**Search over strain along [100] under uniaxial stress for a chosen transverse strain of Ti2CN (P4/mmm)**

This entry records a search over strain along [100] under uniaxial stress for Ti2CN (P4/mmm). The target is a transverse strain of 0.154 %, within 0.030 %, and each run is a PBE calculation in CP2K 2026.2. The available runs cover -1.6, -0.8, +0.8 and +1.6 % and nothing in between.

Starting at -1.6 %, I obtain 0.336 %. At this point the value was too high, and it is known that a crystal that is stretched in one direction usually shrinks across it. Following that, I tried -0.8 %, which gave 0.166 %. This result meets the target within the tolerance, and two runs were enough.